At which pressure does Mg2ZnCdO4 (R-3m) have a lattice parameter a of 3.027 Å, within 0.004 Å? We answer this question with PET-OMat-S calculations in UPET. For this question, the available settings are 0, 5, 10 and 15 GPa, and we cannot compute any values in between.

The first run, at 0 GPa, gives 3.114 Å.

The current value is too high, and pressure usually shortens the lattice parameters. The next setting is therefore 10 GPa. It returns 3.051 Å.

A straight line through the last two runs reaches the target at about 13.8 GPa. The nearest available setting is 15 GPa, which gives 3.025 Å.

The search stops here, with three runs in total, because this value matches 3.027 Å closely enough.

The following table summarises each run of this search in the order it takes place.

| pressure (GPa) | a (Å) |
|---|---|
| 0 | 3.114 |
| 10 | 3.051 |
| 15 | 3.025 |